The task is to find which of 10 crystals that contain gallium has a density of 5.38 g/cm³, within 0.09 g/cm³. The density is calculated for one candidate at a time with PBEsol+D3(BJ) in GPAW 26.7.0.

Already known for every candidate is the mean atomic mass, listed here:

\begin{tabular}{lr}
\hline
candidate & mean atomic mass (u) \\
\hline
Ga4C (P-43m) & 58.18 \\
Ga4BiP3 (P-43m) & 72.60 \\
Al4Ga2As5P (P3m1) & 54.41 \\
ZnGa2S4 (P-42m) & 47.58 \\
Ga3InSb4 (P3m1) & 101.38 \\
AlGa3AsP3 (Cm) & 50.50 \\
GaInN2 (P3m1) & 53.14 \\
Ga2SeS (P-3m1) & 62.62 \\
Al2GaP3 (P3m1) & 36.10 \\
Ga8Te2Se3S3 (P3m1) & 71.63 \\
\hline
\end{tabular}

The choice of candidate follows a trend from earlier results for crystals that contain gallium: where the mean atomic mass is higher, the density is mostly higher as well.

The search starts with ZnGa2S4, which gives 4.00 g/cm³. Since the value is below the target, a crystal with a higher mean atomic mass is chosen next. This is Ga4BiP3, at 72.60 u, and it gives 5.39 g/cm³. This crystal meets the target of 5.38 g/cm³, found after two runs.